At which share of Se replaced by S would the formation energy of In2CdSe4 (I-4) come to −0.70 eV/atom, within 0.01 eV/atom? This was determined by PBEsol calculations in SIESTA. Calculations could be carried out only at 0, 25, 50, 75 and 100 %.

The search began at 50 %, which gave −0.62 eV/atom. The result was too high. With only one point, the direction was unknown, so 75 % was tried next, and it gave −0.66 eV/atom.

Following a straight line through the last two points, the target was expected at about 100 %. The next run, at 100 %, gave −0.70 eV/atom. The result lay close enough to the target of −0.70 eV/atom, so the search stopped here.

All runs were recorded in the following table in the sequence in which they were made.

```
share replaced (%),formation energy (eV/atom)
50,-0.62
75,-0.66
100,-0.70
```